Among 9 films that contain magnesium, we look for an electron affinity of 3.8 eV, to within 0.1 eV, running rSCAN in VASP for one candidate after another. Prior to these calculations, r2SCAN was used to relax the structures. Each candidate's band gap, known from earlier calculations, is shown in the table.

```
candidate        crystal structure    film  band gap (eV)
MgSe(110)              zinc blende  12.6 Å          3.302
Mg5Te3Se2(100)                C2/m   9.2 Å          2.039
Mg2Si(311)            antifluorite  11.4 Å          0.157
MgHf2O5(001)                  Cmcm  15.5 Å          4.173
MgO(001)                 rock salt  12.6 Å          4.292
Mg3Se2S(11-20)                P3m1   8.3 Å          3.432
Mg2Ge(110)            antifluorite  11.2 Å          0.411
CaMg2Sb2(10-11)              P-3m1   7.1 Å          1.369
MgSnAs2(110)                 I-42d  10.8 Å          1.052
```

Guiding the choice is a trend from earlier results for films that contain magnesium: those with a larger band gap mostly have a smaller electron affinity.

For Mg5Te3Se2(100), the first candidate, the electron affinity is 3.4 eV.

With the value too low, MgSnAs2(110) is tried next for its smaller band gap of 1.052 eV. Result: 4.4 eV.

Drawing a straight line through the last two points suggests a band gap of roughly 1.644 eV, so CaMg2Sb2(10-11) (1.369 eV) is next. It gives 3.8 eV.

That matches the target of 3.8 eV, so this is the crystal the search was looking for. Total: three runs.